# Selection of a crystal by mean nearest-neighbour distance from crystals of space group R-3m

Among 16 crystals of space group R-3m, one with a mean nearest-neighbour distance of 2.64 Å, within 0.04 Å, is sought. The mean nearest-neighbour distance is calculated for one candidate after another with PBEsol in VASP 6.6.1.

Values of the mean atomic mass are known for all candidates and are summarised below.

```
candidate   mean atomic mass (u)
Zn2GaIn3O8                    48
Li2GaNi3                      43
NaWO2                         60
FeW3                         152
AuPt                         196
Mg3ZnTe4                      81
Si3Sn                         51
NiCu5O8                       36
Cu4Pt                         90
GaBAs2                        58
Sr3Tc2O8                      45
AgHF2                         37
Y6ScInN8                      50
RbLuS2                        81
MnSe                          67
GdYP2                         77
```

Earlier results for crystals of space group R-3m show that a higher mean atomic mass mostly goes with a larger mean nearest-neighbour distance. This is used to guide the choice.

Cu4Pt is calculated first and yields 2.52 Å. Too low a value is obtained, so the search moves to a higher mean atomic mass. For FeW3, with 152 u, the result is 2.67 Å. This crystal is therefore the one sought, and the search is ended.